A search was made among 15 crystals of three elements for a formation energy of -0.5679 eV/atom, within 0.0800 eV/atom, with each candidate calculated in turn using PBEsol in VASP 6.6.1.

Previously calculated values of the mean nearest-neighbour distance for the candidates were as follows.

| candidate | structure | mean nearest-neighbour distance (Å) |
|---|---|---|
| Ga2B3N5 | Cm | 1.637 |
| TaFeSb | half-Heusler | 2.550 |
| SiSn3O8 | P-4m2 | 1.787 |
| Si3Ge4Pb | P3m1 | 2.436 |
| FeCoPt | P3m1 | 2.491 |
| Zn3MoN4 | Pmc2_1 | 1.877 |
| Mg3SiO | Imma | 2.242 |
| In4Ag3Au | P3m1 | 2.874 |
| VCoO4 | Cmmm | 1.860 |
| AgAuTe | Cmcm | 2.693 |
| FeCoNi2 | Cmmm | 2.441 |
| Ge3SnS4 | Pmmm | 2.685 |
| TiSi2O6 | C222 | 1.643 |
| SiSn2Pb | R3m | 2.686 |
| Ni2Pt4Ge3 | Amm2 | 2.446 |

In earlier results for crystals of three elements, crystals whose mean nearest-neighbour distance was larger mostly also had a higher formation energy. Candidates were chosen with this in mind. The first calculation, for Zn3MoN4, yielded -0.1647 eV/atom. Being too high, the result led to the choice of TiSi2O6, a crystal with a smaller mean nearest-neighbour distance of 1.643 Å, which yielded -2.9250 eV/atom. A straight line through the last two results put the target at a mean nearest-neighbour distance of about 1.843 Å. Of the candidates left, VCoO4 came nearest, at 1.860 Å, and it gave -1.8214 eV/atom. After three runs, the search was closed without a result. The rule that guided it, applied to the values already obtained, called for a mean nearest-neighbour distance between 1.860 Å and 1.877 Å. No candidate that remained untried fell within these bounds, and the nearest value found was -0.1647 eV/atom, for Zn3MoN4.